The question was which of 13 crystals that contain aluminium had a Debye temperature of 189 K, within 10 K. I calculated the Debye temperature for one candidate at a time with PET-OMAD-S in UPET 0.3.1.

Each candidate's mean atomic mass was known in advance and is given here.

| candidate | structure | mean atomic mass (u) |
|---|---|---|
| SrAlGeH | P3m1 | 47.1 |
| AlGa3InAs5 | R3m | 72.6 |
| AlIn2AsN2 | I-4m2 | 59.9 |
| Al4Ru3Os | Im-3m | 75.2 |
| Al3Cu2Ag | P2/m | 52.7 |
| GaAl3As4 | I-42m | 56.3 |
| Sc3AlGaN5 | Cmcm | 30.2 |
| Al2CdTe4 | P-42m | 96.7 |
| AlCuO2 | R-3m | 30.6 |
| ZrHf3Al2C2 | P3m1 | 88.1 |
| Al4Sb3P | P-43m | 63.0 |
| Sc2AlNi3 | P-3m1 | 48.8 |
| Sc2AlIn5 | I4/mmm | 86.4 |

For crystals that contain aluminium, a higher mean atomic mass had mostly gone with a lower Debye temperature in earlier results. I chose candidates with that in mind.

The search began with Sc2AlIn5, for which I got 254 K.

Since the value was too high, I went for Al2CdTe4, with a higher mean atomic mass of 96.7 u. It came out at 183 K.

The result was within the tolerance, so the search among the crystals ended here after two runs.